# Screening crystals of space group C2/m for one particular transverse speed of sound

The task is to find, among 14 crystals of space group C2/m, one with a transverse speed of sound of 3.38 km/s, give or take 0.09 km/s. Each candidate is calculated in turn with MACE-MPA-0 in MACE 0.3.16.

The following table shows the volume per atom of each candidate. These values come from earlier calculations.

\begin{tabular}{lr}
\hline
candidate & volume per atom (Å³) \\
\hline
Mg4ZnS5 & 17.50 \\
LiGaSiO4 & 9.82 \\
Zr4HfN5 & 12.13 \\
CoCu & 11.45 \\
Zr3Nb2O10 & 11.08 \\
GdGa3O6 & 12.85 \\
BaMg2Hg3O6 & 16.87 \\
BaCa3O4 & 16.14 \\
Fe2Ni3 & 11.34 \\
Ge4TeSeS2 & 22.45 \\
Ge3Sn2Te5 & 29.21 \\
Cs2NaCuO2 & 30.89 \\
ScAlIn2N4 & 11.52 \\
HfNbAl4C6 & 10.85 \\
\hline
\end{tabular}

In earlier results for crystals of space group C2/m, those with a larger volume per atom mostly had a lower transverse speed of sound. This rule shapes which candidate comes next.

The first candidate is Cs2NaCuO2. Its transverse speed of sound comes out at 1.27 km/s. The result falls short. We turn to a crystal with a smaller volume per atom: BaCa3O4, at 16.14 Å³. Its result is 3.54 km/s. The last two results define a straight line. It reaches the target at a volume per atom of roughly 17.18 Å³. BaMg2Hg3O6, at 16.87 Å³, is the nearest candidate left, and it gives 1.86 km/s. Here the search comes to an end. The results and the guiding rule suggest that the volume per atom of the wanted crystal lies between 16.14 Å³ and 16.87 Å³. Every untried candidate lies outside that range. The best result, 3.54 km/s, belonged to BaCa3O4. That closes the search after three runs.